Calculations with PBEsol in VASP were run to find the pressure that brought the change in volume per atom of CoPdPtSi3 (P4mm) to -2.37 % within 0.30 %. The calculations could be set up at 5, 10, 15 and 20 GPa and at no other settings.

The first run, at 10 GPa, gave -4.34 %. The result fell short of the target, and a single run did not show which way to go. A second run at 5 GPa gave -2.31 %. This satisfied the target value, -2.37 %, within the tolerance. The search was stopped after two runs. By interpolating between the runs, -2.37 % itself corresponded to roughly 5.15 GPa.